### Searching crystals of space group Immm that contain sulfur for a given mean nearest-neighbour distance

We seek, among 10 crystals of space group Immm that contain sulfur, a crystal whose mean nearest-neighbour distance is 2.646 Å, to within 0.020 Å. Candidates are calculated one after another with PBEsol in Quantum ESPRESSO. For each candidate, the mean atomic mass is known in advance, as listed below.

| candidate | mean atomic mass (u) |
|---|---|
| NbPS | 52.0 |
| Li2PdS2 | 36.9 |
| MgSn2S3 | 59.7 |
| TaNbV2S8 | 52.7 |
| Ca5Se4S | 54.8 |
| K2PdS2 | 49.7 |
| MgPb2S3 | 89.1 |
| CaS2 | 34.7 |
| MgCd2S3 | 57.6 |
| Mg3Zn2S5 | 36.4 |

Earlier results for crystals of space group Immm that contain sulfur show that those with a higher mean atomic mass mostly have a larger mean nearest-neighbour distance. This trend guides the choice of the next candidate. The first candidate is CaS2. Its mean nearest-neighbour distance comes out as 2.372 Å. Since the value is too low, the next candidate should have a higher mean atomic mass. For MgCd2S3 (57.6 u), the result is 2.641 Å. This meets the target of 2.646 Å within the tolerance. The crystal sought has been found after two runs.